We look for a band gap of 0.57 eV, to within 0.10 eV, among 9 films that contain aluminium, calculating the candidates one by one with PBE in Quantum ESPRESSO 7.5. The following table summarises what earlier calculations tell us about the mean nearest-neighbour distance of each candidate.

| candidate | crystal structure | film | mean nearest-neighbour distance (Å) |
|---|---|---|---|
| Al3CuPt(11-20) | P3m1 | 4.2 Å | 2.522 |
| Al2Cu(10-10) | CdI2 type | 12.5 Å | 2.514 |
| ScAl3N4(010) | Cm | 4.8 Å | 1.863 |
| LiAlO2(11-20) | R-3m | 4.2 Å | 1.866 |
| AlN(10-10) | wurtzite | 13.6 Å | 1.861 |
| YAlPd(10-10) | P-62m | 18.6 Å | 2.758 |
| Ti5Al3Si2(110) | – | 10 Å, Si at the surface | 2.754 |
| AlIn2N3(100) | Cmc2_1 | 5.1 Å | 1.981 |
| TiTaAl4(010) | Amm2 | 7.9 Å | 2.727 |

Within films that contain aluminium, earlier results show the mean nearest-neighbour distances and band gaps mostly moving in opposite directions, with a larger mean nearest-neighbour distance usually meaning a smaller band gap. This is what guides our choice.

For the first candidate, Al2Cu(10-10), the calculation gives 0.00 eV. Too low, so we move to a smaller mean nearest-neighbour distance and try LiAlO2(11-20) (1.866 Å). Its result is 2.49 eV. That is too high, so next comes a crystal with a larger mean nearest-neighbour distance: AlIn2N3(100), whose mean nearest-neighbour distance is 1.981 Å. It gives 0.31 eV. No untried candidate has a mean nearest-neighbour distance between 1.866 Å and 1.981 Å, which is where the results so far and the search rule place the wanted crystal. The search therefore closes here, after three runs, with AlIn2N3(100)'s 0.31 eV as the closest result.